The question is at which share of Hf replaced by Sn the mean nearest-neighbour distance of HfS2 (CdI2 type) reaches 2.5833 Å, within 0.0010 Å. I answer it with rVV10 calculations in the unnamed code. The available runs cover 0, 25, 50, 75 and 100 %, with nothing in between.

My first run is at 25 %. It gives 2.5805 Å. The value lies below the target. To find the direction, I add a run at 75 %, which gives 2.6023 Å. The target lies between the results at 25 % and 75 %, so I try 50 %, which lies between them. It gives 2.5833 Å. That is within the tolerance, and the search stops here.